The aim is to establish, by PET-OMat-S calculations in UPET, the share of Si replaced by C at which the Young's modulus of Si3Ge (P-4m2) equals 448 GPa to within 10 GPa. Only the settings 0, 33.3, 50, 83.3 and 100 % are available for calculation.

The initial run was made at 33.3 % and gave 220 GPa. That is too low. To establish the direction, a second run at 50 % was made, giving 272 GPa. Still short of the target, though moving towards it. At 83.3 %, further on, the result is 455 GPa. That lies within tolerance, and no further runs are needed.

The runs described above are listed below in the order in which they were carried out.

```json
[
  {"share replaced (%)": 33.3, "Young's modulus (GPa)": 220},
  {"share replaced (%)": 50, "Young's modulus (GPa)": 272},
  {"share replaced (%)": 83.3, "Young's modulus (GPa)": 455}
]
```